ReMoO6 (P4/mmm): finding the biaxial strain in the (001) plane that gives the wanted in-plane stress

Which biaxial strain in the (001) plane brings the in-plane stress of ReMoO6 (P4/mmm) to 6.3 GPa, give or take 1.0 GPa? The calculations below, done with PBEsol in VASP, settle it. Settings other than -2, -1, +1 and +2 % could not be run, so only those values are covered.

At -1 %, the first calculation comes out at -7.0 GPa. So far the result is too low, and more stretching needs more tensile stress. That points to +1 %, and running it gave 6.3 GPa. Close enough: the result is within tolerance, and two runs were needed in total.